Task: find the biaxial strain in the (001) plane at which the volume per atom of AlInSbAs (Pmm2) reached 29.263 Å³, within 0.030 Å³. Calculations were run with PBE in GPAW. Settings available for the runs: -1, -0.5, 0, +0.5 and +1 %. Nothing in between could be run.

The first run, at +0.5 %, gave 29.613 Å³. The value so far was too high. Since stretching a crystal usually gives it more volume, the next run used 0 %, on the side this pointed to, and gave 29.468 Å³.

A linear estimate placed the target at about −0.71 %. The run was made at −0.5 % instead, as the nearest possible setting, and gave 29.321 Å³. The change went toward the target but did not reach it. A run further on, at −1 %, gave 29.171 Å³. No setting met the target of 29.263 Å³. The neighbouring settings −1 % and −0.5 % bracketed it, but neither result was within the tolerance. The closest was −0.5 %, with 29.321 Å³. A straight line between the two results reached the target at about −0.69 %.

All runs described above are listed below in the order they were made.

<table>
<tr><th>strain (%)</th><th>volume per atom (Å³)</th></tr>
<tr><td>0.5</td><td>29.613</td></tr>
<tr><td>0</td><td>29.468</td></tr>
<tr><td>−0.5</td><td>29.321</td></tr>
<tr><td>−1</td><td>29.171</td></tr>
</table>